Which of the crystals that contain aluminium comes closest to a target minimum direct gap

The question is which of 12 crystals that contain aluminium has a minimum direct gap of 4.1 eV, within 0.1 eV. The minimum direct gap is calculated with r2SCAN+D4 in VASP, one candidate at a time.

The table below lists the mean nearest-neighbour distance of each candidate, as known from earlier calculations.

```
candidate	structure	mean nearest-neighbour distance (Å)
AlGa2P3	P3m1	2.3533
LaAlO3	Imma	2.0145
AlGa3As3P	Amm2	2.4022
Al2GaAs2P	Imm2	2.3898
Al4As3P	Amm2	2.4092
GaAlAs2	P-4m2	2.4458
AlInP2	P-4m2	2.4168
Al2TeSe	P6_3mc	2.5465
Zn2Al3GaO8	R-3m	1.9205
AlAs	zinc blende	2.4500
AlSbO4	I-4	1.7667
LaAlO3	cubic perovskite	2.0438
```

Earlier results for crystals that contain aluminium show that those with a larger mean nearest-neighbour distance mostly have a smaller minimum direct gap, which helps guide the choice.

First up is AlAs, which gives 2.7 eV. Too low. Moving to a smaller mean nearest-neighbour distance, the next candidate is LaAlO3 (cubic perovskite) at 2.0438 Å, giving 4.1 eV. It falls within the tolerance, so the crystal has been found.